Here the question is which crystal among 11 single layers reaches an in-plane Young's modulus of 37 N/m, within 4 N/m. We calculate the in-plane Young's modulus candidate by candidate with LDA in GPAW. The following table shows the mean nearest-neighbour distance for each candidate, as obtained in earlier calculations.

<table>
<tr><th>candidate</th><th>mean nearest-neighbour distance (Å)</th></tr>
<tr><td>ZnI2</td><td>2.782</td></tr>
<tr><td>Sc2GeS4</td><td>2.465</td></tr>
<tr><td>MgO</td><td>1.965</td></tr>
<tr><td>SnSb2Te2Se2</td><td>2.890</td></tr>
<tr><td>GeSb2S4</td><td>2.614</td></tr>
<tr><td>MoTe2</td><td>2.681</td></tr>
<tr><td>GeBi2S4</td><td>2.667</td></tr>
<tr><td>PbBr2</td><td>2.988</td></tr>
<tr><td>PbCl2</td><td>2.855</td></tr>
<tr><td>PtS2</td><td>2.360</td></tr>
<tr><td>PbI2</td><td>3.176</td></tr>
</table>

We can guide the search with a trend seen in earlier results for single layers: where the mean nearest-neighbour distance is larger, the in-plane Young's modulus is mostly lower.

As a first candidate we take PbI2, which gives 14 N/m.

Too low. A crystal with a smaller mean nearest-neighbour distance should bring us closer, so we try PbBr2 with 2.988 Å, which gives 14 N/m.

Since we are below the target, the next candidate should have a smaller mean nearest-neighbour distance. We choose ZnI2, whose mean nearest-neighbour distance is 2.782 Å, and get 37 N/m.

That makes this crystal the one sought, and no further candidates need to be checked.